# Controlling the lattice parameter a of Ga2SeS (single layer) through the share of Se replaced by Te

The question is at which share of Se replaced by Te the lattice parameter a of Ga2SeS (single layer) reaches 3.694 Å, within 0.008 Å. Calculations with LDA in VASP provide the answer. Only the settings 0, 25, 50, 75 and 100 % can be examined, as the runs are restricted to these values.

The search begins at 0 %, where the value is 3.619 Å. With the first run placed at one end of the range of settings and its result too low, the remaining candidates all lay on one side, and the following run, at 25 %, gave 3.656 Å.

From the last two runs, a linear estimate puts the target at roughly 51 %. The closest setting that can be used is 50 %, where the value is 3.694 Å. This is close enough to the target of 3.694 Å, and the search ended after three runs.